The question addressed here is what share of S replaced by Se gives Mg2GaAgS4 (Pmn2_1) a formation energy of -1.15 eV/atom, to within 0.01 eV/atom. Each step is a calculation with r2SCAN, carried out in VASP 6.6.1. The available settings are limited to 0, 37.5, 50, 87.5 and 100 %.

The first run, at 87.5 %, gives -1.02 eV/atom. Being too high, the first result leaves the direction open. A second run at 37.5 % returns -1.09 eV/atom.

Still short of the target, though heading the right way. Continuing to 0 % gives -1.15 eV/atom. That lies close enough to -1.15 eV/atom, and the search stops after three runs.